The question for this entry: which of 10 crystals that contain oxygen has a mean nearest-neighbour distance of 1.8626 Å, within 0.0100 Å? We calculate the mean nearest-neighbour distance with PBEsol in Quantum ESPRESSO, one candidate at a time. Below is the mean atomic mass of each candidate, known before the search starts.

| candidate | mean atomic mass (u) |
|---|---|
| GaTlSeO (Pmm2) | 92 |
| BaSrHfSnO6 (F-43m) | 62 |
| SrHfO3 (R3m) | 63 |
| K2CuAuO4 (Amm2) | 50 |
| ScAlCu2O4 (P2/m) | 33 |
| LaScO3 (P6_3/mmc) | 46 |
| La2ScInO6 (Fm-3m) | 53 |
| Sr2RuSnO6 (P4/mmm) | 49 |
| BaHf3O6 (P4/mmm) | 77 |
| MgAl4CuO8 (F-43m) | 23 |

A useful guide for crystals that contain oxygen: in earlier results, a higher mean atomic mass mostly came with a larger mean nearest-neighbour distance. We choose candidates with this in mind.

Our first calculation is for GaTlSeO: 2.2064 Å.

That is too high, so next we take a crystal with a lower mean atomic mass: ScAlCu2O4, whose mean atomic mass is 33 u. It gives 1.8695 Å.

That is within the tolerance, so this is the crystal we were looking for.